The question is at which thickness of a film with (10-10) faces the band gap of ZnSe (wurtzite) reaches 2.65 eV, to within 0.03 eV. We answer it by calculation with HSE06@PBE in GPAW 26.7.0. Before these calculations, the structures had been relaxed with a different method, PBEsol. It is worth stating the constraint explicitly: the only settings available for runs are 3.4, 6.9, 10.3 and 13.8 Å.

At 3.4 Å, the starting point, the result is 3.30 eV. With the first run at one end of the range and its value too high, there is only one direction left to search. 6.9 Å comes next and yields 2.87 eV. We are closer, though not yet there. Continuing to 13.8 Å, we find 2.66 eV. This result is within the tolerance, so the search is finished.